## Which share of Ag replaced by Al brings Ag (fcc) to the target transverse speed of sound?

This part looks for the share of Ag replaced by Al that gives Ag (fcc) a transverse speed of sound of 3.113 km/s, within 0.070 km/s. All runs use EAM in LAMMPS. The workflow supports runs at 0, 25, 50, 75 and 100 % and at no other settings.

Our first run is at 25 % and gives 1.881 km/s. We are below the target but do not yet know which way to go, so we also run at 75 %. That gives 2.420 km/s.

The last step went the right way but not far enough, so we go further, to 100 %. That gives 3.084 km/s. That is inside the tolerance for a target of 3.113 km/s, so we stop after three runs.